# Volume per atom as a selection criterion for crystals of space group Cmme that contain oxygen

This section describes a search among 8 crystals of space group Cmme that contain oxygen for one whose volume per atom equals 21.14 Å³, within 0.40 Å³. Each candidate is calculated individually with PBE in CP2K.

The following table lists the candidates and their known mean atomic mass.

```
candidate  mean atomic mass (u)
InAgO                     79.56
Cd2ClOF                   59.05
Ba2ClOF                   69.02
InHgO                    110.47
InCuO                     64.79
Pb2ClOF                   96.97
Y3TaO7                    50.88
LiCuO                     28.83
```

Previous calculations on crystals of space group Cmme that contain oxygen show a tendency for the volume per atom to be larger when the mean atomic mass is higher. This tendency informs the choice of the next candidate.

Starting with InCuO, the result obtained is 19.07 Å³.

The value lies below the target. The search therefore moves to InAgO, whose mean atomic mass of 79.56 u is higher, and obtains 20.90 Å³.

This is the crystal that was sought, and the search concludes here.